**Matching a target band gap within a set of crystals that contain zinc**

Which of 12 crystals that contain zinc has a band gap of 1.124 eV, within 0.080 eV? To answer this, we run PBEsol+D3 calculations in GPAW 26.7.0, one candidate at a time.

Earlier calculations give the formation energy of each candidate, as listed below.

| candidate | formation energy (eV/atom) |
|---|---|
| ZnO (zinc blende) | −1.47 |
| ZnIn2S4 (spinel) | −0.76 |
| Zn3Al3SbAs2Se3 (Cm) | −0.49 |
| Mg3ZnS4 (P-43m) | −1.32 |
| KZnP (P6_3/mmc) | −0.46 |
| ZnBePb2As4 (I-42m) | 0.00 |
| Zn3Te2Se (I-4m2) | −0.44 |
| ZnBeSi2As4 (I-42m) | −0.17 |
| CsZnCl3 (cubic perovskite) | −1.64 |
| Mg3ZnSe2S2 (Cmm2) | −1.19 |
| MgZn2S3 (P3m1) | −1.07 |
| ZnGeAs2 (I-42d) | −0.14 |

Among crystals that contain zinc, a higher formation energy mostly goes with a smaller band gap, according to earlier results. This guides which candidate I pick next.

The search opens with Mg3ZnSe2S2, which gives 2.385 eV. Because the result is too high, we move to a higher formation energy and choose Zn3Te2Se (−0.44 eV/atom). Its result is 1.149 eV. That is close enough to 1.124 eV, and the search ends with this crystal.